### Target electron affinity for HfSn3Se8 (single layer) through adjustment of the share of Se replaced by S

The question here is at which share of Se replaced by S the electron affinity of HfSn3Se8 (single layer) reaches 5.873 eV, within 0.010 eV. We answer it with PBEsol calculations in GPAW 26.7.0 with local orbitals. The choice is limited to 0, 25, 75 and 100 %. Runs at other settings are not possible.

At 25 %, the first calculation gives 5.798 eV. The value is below the target. With only one point we cannot tell the direction, so we try 75 % next and get 5.870 eV. With this result inside the tolerance, the search is complete. It took two runs in total.